We want to find the strain along [100] under uniaxial stress at which NiSbTe4 (P2/m) has a transverse strain of −0.3 %, within 0.1 %. The runs are done with LDA, using CP2K 2026.2. The calculations are limited to a fixed set of settings, namely -1.6, -0.8, +0.8 and +1.6 %, and no values in between are available.

Starting at −0.8 %, we find 0.3 %. The value so far is too high. Since a crystal that is stretched in one direction usually shrinks across it, the next setting should lie on the side this indicates, and so we take +0.8 %, which gives −0.3 %. This is within the tolerance, and the search is complete after two runs.